Target: elastic constant C11 of 257.3 GPa (tolerance 10.0 GPa). Candidates: 12 crystals that contain tantalum. Method: PET-OMAD-S, UPET, one candidate per run. Values of the volume per atom, known from earlier calculations, are:

| candidate | volume per atom (Å³) |
|---|---|
| Ta3W2C5 (I4/mmm) | 10.7 |
| Ta2CdMo (Heusler) | 17.3 |
| Li2TaNbO6 (R-3) | 10.6 |
| TaCu3Te4 (P-43m) | 25.2 |
| HfTaWC3 (I4mm) | 11.1 |
| TiTaAl5Mo (P4/mmm) | 15.6 |
| Ta2SiC (R-3m) | 13.7 |
| TaVN2 (P31m) | 10.2 |
| TaW2Mo3N6 (P3m1) | 11.8 |
| TaAs2 (I4/mmm) | 16.4 |
| ZrTaN2 (P-6) | 11.9 |
| TaNbC2 (P4/mmm) | 11.0 |

For crystals that contain tantalum, earlier results indicate that the elastic constant C11 is mostly lower where the volume per atom is larger. Candidates are selected accordingly.

1. For TaAs2, the first candidate, the calculation gives 236.2 GPa.
2. This is too low, so a crystal with a smaller volume per atom is next: Ta2SiC, with 13.7 Å³. It gives 250.9 GPa.

The result matches 257.3 GPa, so this crystal is the one sought. The search ends after two runs.